To find the strain along [001] under uniaxial stress that brings the mean nearest-neighbour distance of CuAg (P2_1/m) to 2.5629 Å (within 0.0004 Å), I ran a series of PBEsol calculations in SIESTA. Runs are only possible at -1.5, -0.75, 0, +0.75 and +1.5 %, so I'll stick to those.

I started at 0 % and got 2.5665 Å. The result so far is too high, and stretching a crystal usually moves its atoms apart. That points to -0.75 %, and the run there gave 2.5638 Å. The change was in the right direction, just too small, so the next run was at -1.5 %, which gives 2.5628 Å. That meets the target within the tolerance, after three runs.